The aim here is to find the strain along [001] under uniaxial stress at which the minimum direct gap of Nb2O5 (Pmmn) comes to 3.01 eV, within 0.02 eV. Each step is an AM05 calculation run in VASP. Note for reference: the atomic positions and cells were relaxed with PBEsol before these calculations were run. Since calculations could be done at -2, -1, 0, +1 and +2 % only, the question must be answered among these values.

At 0 %, the starting point, the result is 2.89 eV. The value is below the target. With only one point we cannot tell the direction, so we try -2 % as well, which gives 2.63 eV. The linear estimate from the last two runs is about +0.9 %. The nearest setting we can use is +1 %, giving 3.00 eV. The result is therefore acceptable and no further runs are needed.